## Search over the strain along [110] under uniaxial stress for a target maximum zone-centre phonon frequency without LO shift in GaCo (CsCl type)

Objective: the strain along [110] under uniaxial stress at which GaCo (CsCl type) has a maximum zone-centre phonon frequency without LO shift of 251.8 cm⁻¹, to within 0.7 cm⁻¹. Method: PET-OMAD-S as implemented in UPET. Calculations are available only at the following settings: -3.6, -2.4, -1.2 and 0 %.

An initial run at 0 % gives 237.4 cm⁻¹. An extreme setting was tried first. Its result was too low, which leaves only the settings on one side of it. Of these, -1.2 % is run next and gives 242.1 cm⁻¹.

A linear fit to the two most recent results places the target near -3.7 %. At -3.6 %, the nearest setting available, the result is 252.0 cm⁻¹. As this is within tolerance of the target value, no further runs are needed.

The runs, in chronological order, are summarized in the following table.

| strain (%) | max. phonon at Γ, no LO shift (cm⁻¹) |
|---|---|
| 0 | 237.4 |
| -1.2 | 242.1 |
| -3.6 | 252.0 |